### Searching crystals of two elements for a crystal with the shear modulus I need

The search covers 8 crystals of two elements, looking for a shear modulus of 86.23 GPa within 8.00 GPa, and each candidate is calculated individually with revPBE in ABINIT 10.8.3.

Earlier calculations already give the mean nearest-neighbour distance for every candidate, as listed here:

| candidate | structure | mean nearest-neighbour distance (Å) |
|---|---|---|
| MgO | rock salt | 2.144 |
| MgSe | rock salt | 2.775 |
| ZnTe | zinc blende | 2.704 |
| AlRh | CsCl type | 2.611 |
| SiC3 | P-4m2 | 1.702 |
| AlIr | CsCl type | 2.620 |
| Si3C5 | P-43m | 1.751 |
| ZnSe | zinc blende | 2.507 |

Earlier results for crystals of two elements show that those with a larger mean nearest-neighbour distance mostly have a lower shear modulus, which helps guide the choice of the next candidate. For the first candidate, MgO, the calculated shear modulus is 110.15 GPa. Being too high, this calls for a candidate with a mean nearest-neighbour distance that is larger. AlRh, at 2.611 Å, gives 88.72 GPa. That matches the target of 86.23 GPa, and the search ends after two runs.